Finding a crystal with a given density among crystals of the Cu3Au type

We search 10 crystals of the Cu3Au type for one with a density of 9.1 g/cm³, within 0.5 g/cm³, computing candidates one by one with EAM in LAMMPS. The table below lists the mean atomic mass of each candidate, which is already known.

```
candidate  mean atomic mass (u)
FePt3                     160.3
Ni3Au                      93.3
Co3Ag                      71.2
Ti3Ag                      62.9
Fe3Co                      56.6
FeAu3                     161.7
Ti3Al                      42.6
AlPt3                     153.1
NiAu3                     162.4
Al3Cu                      36.1
```

Among crystals of the Cu3Au type, a higher mean atomic mass has mostly gone with a higher density in earlier results, and the search uses this as a guide.

We start with FePt3, which gives 19.1 g/cm³. Too high. Moving to a lower mean atomic mass, we try Co3Ag (71.2 u) and get 9.2 g/cm³. That matches the target of 9.1 g/cm³, and the search among crystals stops here.